The strain along [0001] under uniaxial stress at which the volume per atom of Ge3N4 (P6_3/m) reaches 12.761 Å³, within 0.020 Å³, is sought. It is determined by calculations with PBE in VASP. Runs are limited to the following settings: -2, -1, 0, +1 and +2 %.

The first run, at 0 %, gives 12.696 Å³.
So far the value is too low. It is known that stretching a crystal usually gives it more volume, and the search is therefore moved to +1 %, where 12.773 Å³ results.
The target of 12.761 Å³ is thus reached within the tolerance, and the search ends here.